This search looks for an elastic constant C33 of 152 GPa, within 8 GPa, among 10 crystals of three elements. Each candidate is calculated in turn, using PET-MAD-S 1.6 in UPET. The table lists the volume per atom of each candidate from earlier calculations.

| candidate | structure | volume per atom (Å³) |
|---|---|---|
| YSc4N5 | I4/m | 11.989 |
| AlWC2 | P3m1 | 12.538 |
| CaLiY6 | P-6m2 | 32.642 |
| InPd5Sn | R3m | 17.507 |
| Ta2GeC | R-3m | 14.237 |
| Si3As3N | P6_3/m | 20.512 |
| In4Au3P7 | R3m | 23.517 |
| Zn5TeS4 | R-3m | 17.535 |
| Ag3SBr | R3 | 22.771 |
| Ca4SnBi | P4mm | 33.230 |

In earlier results for crystals of three elements, the volume per atom and the elastic constant C33 mostly move in opposite directions. A larger volume per atom points to a lower elastic constant C33. This guides the search. First we calculate Ca4SnBi. The elastic constant C33 is 75 GPa. The result is below the target. Next is In4Au3P7, whose volume per atom is smaller, at 23.517 Å³. It gives 118 GPa. A straight line through the last two results points to a volume per atom of about 15.837 Å³. So Ta2GeC, with 14.237 Å³, is next. This gives 253 GPa. A linear estimate from the last two results gives a volume per atom of about 21.180 Å³. The closest remaining candidate is Si3As3N, at 20.512 Å³. The result is 125 GPa. A straight line through the last two results puts the target at a volume per atom of about 19.188 Å³. Among those left, Zn5TeS4 comes nearest (17.535 Å³). It gives 153 GPa. This crystal is the match. The search took five runs.